Target lattice parameter c for BeCu2GeTe4 (I-4), varying the share of Te replaced by Se

Goal: find the share of Te replaced by Se at which the lattice parameter c of BeCu2GeTe4 (I-4) reaches 10.697 Å, within 0.050 Å. Calculations with r2SCAN in the unnamed plane-wave code answer this. The settings open to us are limited to 0, 25, 50, 75 and 100 %.

At 25 % the result is 11.422 Å. The value is above the target. A single run says nothing about direction, so 50 % is tried as well and gives 11.172 Å. A linear estimate from the last two runs points to about 98 %. The closest available setting, 100 %, gives 10.700 Å. The search ends with this run, as the result lies within the tolerance.